In this example, the question is which of 9 crystals of space group R-3m has a degree of spin polarisation near the Fermi level of 11 %, within 2 %. We calculate the degree of spin polarisation near the Fermi level for one candidate at a time, using r2SCAN in the unnamed plane-wave code. For the geometry, the structures were taken as relaxed earlier with PBEsol. To guide the choice, the table below gives the known mean atomic mass for every candidate.

```
candidate	mean atomic mass (u)
Fe2Ni5	57.88
NbCrN2	43.23
Fe2CoNi2	57.60
CoW	121.39
Ni2Cu3	61.60
CdCoO2	50.84
In2Co3Te2	94.52
CoNiCu4	61.97
CoRu	80.00
```

For crystals of space group R-3m, earlier results show a common pattern: when the mean atomic mass is higher, the degree of spin polarisation near the Fermi level is mostly lower. Let's use that to pick candidates.

To start, we calculate Ni2Cu3 and obtain 34 %.

The value lies above the target. A crystal with a higher mean atomic mass is therefore next: CoRu, whose mean atomic mass is 80.00 u. It gives 12 %.

That value is close enough to the target of 11 %, and this crystal is the one the search was after. It took two runs.